Which of 12 crystals that contain boron has a density of 4.3 g/cm³, within 0.3 g/cm³? We answer this by calculating one candidate at a time with PBE in VASP 6.6.1.

We already know the mean atomic mass of all candidates, as listed here.

```json
[
  {"candidate": "AlSiB", "structure": "P-6m2", "mean atomic mass (u)": 21.96},
  {"candidate": "AlSi2B4", "structure": "C2/m", "mean atomic mass (u)": 18.06},
  {"candidate": "Al3BP4", "structure": "Pm-3m", "mean atomic mass (u)": 26.96},
  {"candidate": "Zr7B", "structure": "R-3m", "mean atomic mass (u)": 81.17},
  {"candidate": "B3N2Cl", "structure": "P4/mmm", "mean atomic mass (u)": 15.98},
  {"candidate": "B2Bi3", "structure": "F-43m", "mean atomic mass (u)": 129.71},
  {"candidate": "CePt3B", "structure": "P4mm", "mean atomic mass (u)": 147.23},
  {"candidate": "HfB5C2", "structure": "P6/mmm", "mean atomic mass (u)": 32.07},
  {"candidate": "OsB2Sb3", "structure": "P-4m2", "mean atomic mass (u)": 96.19},
  {"candidate": "BAs", "structure": "P4_32_12", "mean atomic mass (u)": 42.87},
  {"candidate": "Al4BSbP2", "structure": "Pmn2_1", "mean atomic mass (u)": 37.81},
  {"candidate": "Nb2SnB2O", "structure": "P4/mmm", "mean atomic mass (u)": 57.02}
]
```

Previous results for crystals that contain boron suggest a rule we can use here: a higher mean atomic mass mostly comes with a higher density. We pick candidates accordingly.

The first calculation, for B2Bi3, gives 9.0 g/cm³. The result is above the target. We therefore choose a candidate with a lower mean atomic mass, namely Zr7B (81.17 u), and obtain 6.0 g/cm³. A straight line through the two latest points gives a mean atomic mass of about 53.66 u. The nearest candidate left is Nb2SnB2O (57.02 u), which gives 5.4 g/cm³. Too high. The next candidate should have a lower mean atomic mass, so we take BAs, whose mean atomic mass is 42.87 u. Result: 4.2 g/cm³. The search is complete: this is the crystal we were after, found after four runs.